The aim of this search is to find the share of Te replaced by S at which the formation energy of Sb4Te3Se3 (P2/m) reaches -0.303 eV/atom, within 0.006 eV/atom. Each run is a PBE+D3(BJ) calculation in GPAW 26.7.0. Calculations are possible at 0, 33.3, 66.7 and 100 %. Settings in between these values are not covered.

A first run is made at 0 %. It gives -0.190 eV/atom. Because the first run was made at an extreme setting and came out too high, every remaining choice lies on one side of it. The workflow therefore moves to 33.3 %, and this run returns -0.213 eV/atom.

This is closer, but the target has not yet been reached. The next run continues in the same direction, at 100 %, and gives -0.307 eV/atom. This value matches -0.303 eV/atom within the tolerance, which ends the search.